# Finding the strain along [001] under uniaxial stress at which CoSi (P2_13) reaches a target volume per atom

The volume per atom of CoSi (P2_13) is to be brought to 10.69 Å³, within 0.01 Å³. The required strain along [001] under uniaxial stress is found by runs with MACE-MPA-0, done in MACE. No settings other than -1, 0, +1 and +2 % can be used for the runs.

At 0 %, a first value of 10.74 Å³ is obtained.

−1 % is chosen next. The reason is that the current value is too high and stretching a crystal usually gives it more volume. The run at −1 % gives 10.69 Å³. With this, the tolerance is met after two runs. No further runs are made.